A band gap of 1.206 eV, within 0.050 eV, is the target for a search among 12 crystals of space group P3m1 that contain selenium. Each candidate is calculated in turn with HSE06@PBE in GPAW 26.7.0. The crystal structures had been relaxed beforehand with PBE. The mean atomic mass is already known for each candidate and is listed below.

| candidate | mean atomic mass (u) |
|---|---|
| SnPb2Se2S | 121 |
| ZnCd2Se3 | 88 |
| Ge2SnTe2Se | 100 |
| Zn4Te2SeS | 78 |
| Cd8SeS7 | 75 |
| GePb2SeS2 | 105 |
| Mg3Cd3Se2S4 | 58 |
| Zn2Cd4Se3S3 | 76 |
| Pb3TeSeS | 143 |
| Zn3HgSe2S2 | 77 |
| Pb2TeSe | 155 |
| Zn6SeS5 | 53 |

A trend is known from earlier results for crystals of space group P3m1 that contain selenium: a higher mean atomic mass mostly goes with a smaller band gap. It is applied here to guide the choice.

The band gap of SnPb2Se2S, taken first, comes out as 0.415 eV.

A lower mean atomic mass is sought because the last value is too low. The candidate Zn3HgSe2S2 (77 u) is taken and gives 0.961 eV.

By linear estimate, the target corresponds to a mean atomic mass of about 57 u. The next candidate is therefore Mg3Cd3Se2S4, whose mean atomic mass is 58 u. It gives 2.062 eV.

A straight line through the last two results puts the target at a mean atomic mass of about 73 u. Of the remaining candidates, Cd8SeS7 comes nearest (75 u) and gives 1.485 eV.

With the result too high, Zn2Cd4Se3S3 is calculated next, as its mean atomic mass of 76 u is higher. The value obtained is 1.411 eV.

In total, five runs were made. According to the results and the rule of the search, the mean atomic mass of the wanted crystal should lie between 76 u and 77 u. Since no untried candidate has a value in that range, the search is stopped. The nearest result was that of Zn2Cd4Se3S3, 1.411 eV.